Target: an effective hole mass of 0.97 mₑ, within 0.05 mₑ, among 13 crystals of space group Amm2. Candidates were calculated one by one with r2SCAN in VASP. The crystal structures had been relaxed beforehand with PBEsol.

The minimum direct gap of each candidate is already known from earlier calculations:

\begin{tabular}{lr}
\hline
candidate & minimum direct gap (eV) \\
\hline
La2YAlO6 & 3.61 \\
Mg7PbTe2Se6 & 2.29 \\
NbGaPb2O6 & 2.39 \\
SrHf2PbSe6 & 0.83 \\
In2BrCl & 1.41 \\
Na2LiS3 & 1.96 \\
SrHf2PbS6 & 1.34 \\
ZrHfSi2O8 & 3.86 \\
KSn2BiO6 & 2.94 \\
SrHf2PbO6 & 4.02 \\
TaPb2BiO6 & 2.11 \\
Na5LiS6 & 2.06 \\
HfTiPb2O6 & 2.65 \\
\hline
\end{tabular}

Going by earlier results for crystals of space group Amm2, candidates with a larger minimum direct gap should mostly have a larger effective hole mass, so the choice is made on that basis.

For ZrHfSi2O8, the first candidate, the effective hole mass is 1.49 mₑ.

Too high. A smaller minimum direct gap should help, so KSn2BiO6 (2.94 eV) comes next, giving 1.61 mₑ.

The result for KSn2BiO6 moved away from the target, against the rule of thumb, so the minimum direct gap is not all that counts. The search continues. Since the result exceeds the target, Na2LiS3 is chosen next for its smaller minimum direct gap of 1.96 eV. Its value is 0.89 mₑ.

From the last two runs, a linear estimate points to a minimum direct gap of about 2.07 eV. Na5LiS6, with 2.06 eV, is closest among the rest and yields 0.95 mₑ.

That identifies the crystal sought, and no further candidates are needed.